## Biaxial strain in the (001) plane and the minimum direct gap of ZnIn2Se4 (I-4)

For ZnIn2Se4 (I-4), the biaxial strain in the (001) plane is varied until the minimum direct gap lies within 0.004 eV of 0.950 eV. The minimum direct gap at each setting is calculated with PBEsol in the unnamed plane-wave code. Runs are available only at -2, -1, 0, +1 and +2 %.

At 0 %, the starting point, the result is 0.927 eV. The value falls short of the target. With a single point the direction is unknown, so the next run is at +1 %, giving 0.949 eV. The value falls inside the tolerance, and the search ends here.